## Finding the pressure that gives BP (zinc blende) a chosen band gap

At which pressure does the band gap of BP (zinc blende) reach 1.862 eV, to within 0.005 eV? Calculations with G0W0@PBE in ABINIT are used to find out. Before these calculations, the structures were relaxed with PBEsol. The choice of settings is limited to 0, 3, 6 and 12 GPa, and no further values can be calculated.

A first calculation at 6 GPa yields 1.910 eV. The result exceeds the target, but it does not tell us which way to go. A second run at 12 GPa gives 1.862 eV. The value lies inside the tolerance, so the search finishes with two runs.